# Setting the share of P replaced by Te to match a wanted distance to the site's neighbours for Al2GaAs2P (Cm)

The question here is at which share of P replaced by Te the distance to the site's neighbours of Al2GaAs2P (Cm) reaches 2.668 Å, within 0.002 Å. We answer it with PET-OMAD-S calculations in UPET 0.3.1. You can choose from 0, 11.11, 16.67 and 25 %. Other settings cannot be run.

The first run, at 16.67 %, gives 2.665 Å. Too low so far. A second run at 11.11 % will show which direction to take, and it gives 2.656 Å. Wrong direction. On the other side, at 25 %, the run gives 2.674 Å. Between 16.67 % and 25 %, two adjacent settings, the result crosses 2.668 Å, but neither lands within the tolerance. The nearest result is 2.665 Å, from 16.67 %. Interpolating linearly between them gives an estimate of about 19.4 %.